Question for this entry: at which strain along [100] under uniaxial stress does the volume per atom of Cu2HgGeS4 (I-42m) come to 19.831 Å³ (within 0.008 Å³)? I answer it with r2SCAN runs in the unnamed plane-wave code. I can only run the calculations at -2, -1, 0, +1 and +2 %.

Run 1 at +1 %: 19.931 Å³. Result is too high. From physics, stretching a crystal usually gives it more volume. Next I ran -1 %, and it gave 19.851 Å³.

Still short of the target after a step the right way. I tried -2 %, further on: 19.809 Å³. Neither -2 % nor -1 % gets within tolerance of the target, although 19.831 Å³ lies between their results and they are adjacent settings. I note -1 % as the closest, with 19.851 Å³. A straight line through both results crosses 19.831 Å³ at about -1.5 %.